## Identifying a crystal with a required volume per atom among crystals that contain sodium

We sought, among 9 crystals that contain sodium, a crystal with a volume per atom of 14.122 Å³, within 0.500 Å³. The volume per atom was calculated for one candidate at a time with PBEsol in the unnamed code. The table below lists the candidates together with their mean atomic mass, which is known in advance.

| candidate | mean atomic mass (u) |
|---|---|
| NaInSe2 (R-3m) | 73.94 |
| NaMgGa8 (C2/m) | 60.51 |
| NaCr2CuF8 (Immm) | 28.54 |
| Ba2NaRuO6 (Fm-3m) | 49.47 |
| NaTiS2 (R-3m) | 33.74 |
| NaLiAl2O4 (C2/m) | 18.49 |
| KNaTa2Se6 (P4/mmm) | 89.78 |
| Na5In3O4 (Cm) | 43.62 |
| Na2PdH2 (I4/mmm) | 30.88 |

Earlier results for crystals that contain sodium show that those with a higher mean atomic mass mostly have a larger volume per atom, and this trend was used to guide the choice of candidates.

The first calculation, for NaCr2CuF8, yields a volume per atom of 12.377 Å³.

This is too low, so a crystal with a higher mean atomic mass was chosen next: NaTiS2, with a mean atomic mass of 33.74 u. It gives 17.488 Å³.

Joining the last two points by a straight line suggests a mean atomic mass of roughly 30.32 u. We therefore calculated Na2PdH2 (30.88 u), the closest of those left, obtaining 13.958 Å³.

This crystal meets the requirement, and no further candidates were examined.